The aim is to find the share of Re replaced by Os that brings the density of states near the Fermi level of Re (hcp) to 0.612 states/eV per atom within 0.020 states/eV per atom. We calculate this with PBEsol in VASP. We compute this quantity only at 0, 12.5, 50 and 87.5 %.

Starting at 87.5 %, we obtain a value of 0.565 states/eV per atom. The search starts at one end of the range, where the value turns out too low. The remaining settings all lie on one side, and the run with 50 % returns 0.658 states/eV per atom. The search ends without a match. Setting 50 % gives the closest result, 0.658 states/eV per atom, while the target of 0.612 states/eV per atom falls between the values for 50 % and 87.5 %. Interpolating linearly, we estimate that the target corresponds to about 69 %.